### Searching crystals that contain selenium for a target band gap

We are looking among 11 crystals that contain selenium for one with a band gap of 1.3 eV, give or take 0.1 eV. Candidates are calculated one by one with r2SCAN+D3(BJ) in GPAW 26.7.0. The crystal structures had been relaxed beforehand with PBEsol.

The mean atomic mass of each candidate is already known and is listed below.

```
candidate,structure,mean atomic mass (u)
Zn2SeS,P-4m2,60.4
CdSe,wurtzite,95.7
MgCdSeS,R3m,61.9
BaSe2,I4/mmm,98.4
Zn3HgTe2SeS,P3m1,95.4
Na5InSe2S2,P2_1,45.2
Zn3TeSe2,P-3m1,80.3
Hg3SeS2,I-4m2,124.1
Zn2TeSe,P-4m2,84.3
Mg2ZnHgTe3Se,Pm,97.0
Na2Se,antifluorite,41.7
```

For crystals that contain selenium, earlier results point to a trend: as the mean atomic mass goes up, the band gap mostly goes down. So a higher mean atomic mass suggests a smaller band gap, and we pick accordingly.

Starting with Zn3HgTe2SeS, we get a band gap of 0.0 eV. Below target, so on to MgCdSeS, where the mean atomic mass is lower (61.9 u). It gives 1.3 eV. This is the crystal we were looking for, so the search stops after two runs.